# ZnCdTeSe (P3m1): the biaxial strain in the (11-20) plane that gives a chosen minimum direct gap

This search looks for the biaxial strain in the (11-20) plane that gives ZnCdTeSe (P3m1) a minimum direct gap of 1.13 eV, within 0.01 eV. All runs use LAK in VASP 6.6.1. Before these calculations, the geometries were relaxed with PBE. The available settings are 0, +0.75, +1.5 and +2.25 %. No others can be run.

First setting 0 %. The value comes out as 1.40 eV.
An extreme setting was used for the first run. The value it gave was too high. The search can only move one way from there. +1.5 % came next. It gave 1.23 eV.
By a straight line through the last two results, the target lies near +2.38 %. +2.25 % is the closest setting available. It yields 1.13 eV.
The target was 1.13 eV. This result is within the tolerance. No further runs are needed.